**Identification of a crystal with a prescribed electron affinity among films with (010) faces**

Calculations with PBEsol in Quantum ESPRESSO are used to find, among 12 films with (010) faces, a crystal whose electron affinity equals 2.6 eV to within 0.1 eV. Only one candidate is calculated at a time.

The band gap of each candidate, known from earlier calculations, is listed in the following table.

```
candidate       crystal structure             film  band gap (eV)
ZrTiO4(010)                    Pc            5.0 Å          3.289
Si4GeSn(010)                   Cm  6.0 Å, H-capped          1.387
Al2GaAs2P(010)               Imm2           17.8 Å          0.886
Ba2LaNbO6(010)               C2/m            6.1 Å          2.369
Ga3SbAsP(010)                  Cm            4.1 Å          1.409
Sc3AlInN5(010)                 Cm            6.7 Å          1.588
ZnHg2Te2S(010)               Imm2            4.4 Å          0.998
Al3GaSb3P(010)                 Cm            8.5 Å          0.735
Cu2SnS3(010)                   Cc           11.4 Å          0.000
ScInN2(010)                  Pmmn            4.6 Å          1.313
LaCO(010)                    C2/m            5.9 Å          2.651
In3SbAsP(010)                  Cm            6.5 Å          0.338
```

Earlier results for films with (010) faces show that those with a larger band gap mostly have a smaller electron affinity. This was used to guide the choice of candidates. The first candidate is LaCO(010), for which an electron affinity of 1.6 eV is obtained. Since the value is too low, the search moves to a smaller band gap. For Sc3AlInN5(010), with 1.588 eV, 2.6 eV is obtained. This is within the tolerance of the target, 2.6 eV, and this crystal is therefore identified as the one sought. The search ended after two runs.